This memo sets out a search for the biaxial strain in the (0001) plane giving Ge3Sn3N8 (R3) a minimum direct gap of 1.94 eV within 0.01 eV, using GLLB-SC calculations in GPAW. Relaxed structures from PBEsol served as the starting point for these calculations. The settings that can be calculated are -2.4, -1.6, -0.8 and 0 %. Values in between cannot be run.

Starting at 0 %, the value obtained is 1.82 eV. Because the first setting was at the edge of the range and its value was too low, the remaining settings all lie in one direction. -0.8 % follows and returns 1.94 eV. This is within tolerance of the target, so the search ends after two runs.